Tuning the volume per atom of Si4PbC5 (R3m) by biaxial strain in the (0001) plane

We ask at which biaxial strain in the (0001) plane the volume per atom of Si4PbC5 (R3m) reaches 11.662 Å³, within 0.040 Å³. PBE calculations in Quantum ESPRESSO 7.5 answer this. Calculations are available only at -1.2, 0, +1.2 and +2.4 %.

Run one uses +2.4 % and gives 12.435 Å³.

The value so far is too high. Since stretching a crystal usually gives it more volume, the next run uses +1.2 %. It gives 12.177 Å³.

A straight line through the last two points meets the target near -1.2 %. We take -1.2 %, the nearest setting, which gives 11.674 Å³.

The target is reached within the tolerance. In total, three runs were made.